Goal: a shear modulus of 107.5 GPa, within 3.0 GPa, among 10 crystals of space group P6mm. Candidates are calculated singly with PET-OMat-S in UPET.

Before the search, the formation energy of each candidate is known from previous calculations, as listed below.

| candidate | formation energy (eV/atom) |
|---|---|
| YTa3Mn3Ge6 | -0.282 |
| ZrCo6Si5Ge | -0.563 |
| Ni2HgSn | -0.072 |
| VCo6Si3Ge3 | -0.323 |
| YHf3Mn3Ge6 | -0.297 |
| ZrCo6SiGe5 | -0.361 |
| HfCo6SiGe5 | -0.334 |
| Sr2Zn5Ag5 | -0.224 |
| YV3Mn3Ge6 | -0.396 |
| TiCo6Si3Ge3 | -0.410 |

The choice of candidate rests on a trend from earlier results for crystals of space group P6mm. Those with a higher formation energy mostly show a lower shear modulus.

We start with ZrCo6Si5Ge and obtain 120.7 GPa.

Too high, so we move to a higher formation energy. For TiCo6Si3Ge3, with -0.410 eV/atom, the result is 109.9 GPa.

Its value matches the target of 107.5 GPa within the tolerance, so this is the crystal we were looking for.